Finding the thickness of a film with (010) faces at which TaWSi4 (Cmmm) reaches a given mean nearest-neighbour distance

Consider TaWSi4 (Cmmm). Calculations with MACE-MPA-0 in MACE 0.3.16 are used to find the thickness of a film with (010) faces at which its mean nearest-neighbour distance equals 2.6046 Å, to within 0.0040 Å. We are restricted to the settings 4, 8, 11.9 and 15.9 Å, and no other runs can be performed.

The first run, at 11.9 Å, gives 2.5937 Å. This is too low, and a single run does not tell us which way to go, so we make a second run at 4 Å. It gives 2.5251 Å. That moved away from the target, so the next run is at 15.9 Å, on the opposite side, and yields 2.6029 Å. Since this is close enough to the target of 2.6046 Å, no further runs are needed.